The density of GaInSbP (Pmm2) as a function of the biaxial strain in the (001) plane

Using VASP 6.6.1 with PBE, we search for the biaxial strain in the (001) plane at which the density of GaInSbP (Pmm2) equals 5.03 g/cm³ to within 0.01 g/cm³. For this question, results are available only for -2.4, -1.6, -0.8 and 0 %.

We begin at −1.6 %, which gives 5.07 g/cm³. The result is too high. Physics helps with the next choice here: stretching a crystal usually lowers its density. Following this, we move to 0 %, which gives 4.98 g/cm³. A linear estimate from the last two runs points to about −0.89 %. The nearest setting we can use is −0.8 %, and it gives 5.03 g/cm³. With this, the target of 5.03 g/cm³ is met within the tolerance, and we stop.

The table below lists all the runs described above, in the order in which they were carried out.

| strain (%) | density (g/cm³) |
|---|---|
| −1.6 | 5.07 |
| 0 | 4.98 |
| −0.8 | 5.03 |